The aim is to find the pressure at which Fe2BiP (P-6m2) has a density of 9.779 g/cm³, to within 0.040 g/cm³. Each run uses CHGNet 0.3.0 in the chgnet package. Only the settings 0, 2.5, 5 and 7.5 GPa can be computed.

At 0 GPa, the starting point, the result is 9.024 g/cm³. So far the result is too low. It is known that pressure raises the density. The search therefore moves to 2.5 GPa, which gives 9.377 g/cm³. A linear estimate from the last two results puts the target near 5.3 GPa. The closest setting available, 5 GPa, gives 9.552 g/cm³. By a linear estimate from the two most recent runs, the target lies at about 8.2 GPa. At 7.5 GPa, the nearest available setting, the result is 9.779 g/cm³. The search ends here, after four runs. The result is within the tolerance.